The aim is to find the pressure at which the lattice parameter a of Ge2PbC (P3m1) equals 3.22 Å, within a tolerance of 0.01 Å. The calculations use LDA in SIESTA 5.4.2. The set of settings at which calculations were possible is limited to 0, 2, 4 and 6 GPa.

At 2 GPa, the initial run yields 3.20 Å.

The value obtained so far is too low. Since pressure usually shortens the lattice parameters, the next run uses 0 GPa, which gives 3.22 Å. Since this agrees with the target of 3.22 Å to within the tolerance, the search concludes after two runs.